The question is at which biaxial strain in the (0001) plane the volume per atom of WMoN2 (P6_3/mmc) reaches 10.05 Å³, within 0.02 Å³. I answered it with PBE calculations in Quantum ESPRESSO 7.5. For reference, the setup only allows runs at -1.6, -0.8, 0, +0.8 and +1.6 %.

Starting at +0.8 %, the result is 10.28 Å³.

As the value is too high and stretching a crystal usually gives it more volume, the search shifts to −0.8 %. That run gave 10.04 Å³. Good enough, as it's inside the tolerance, and the search ends there.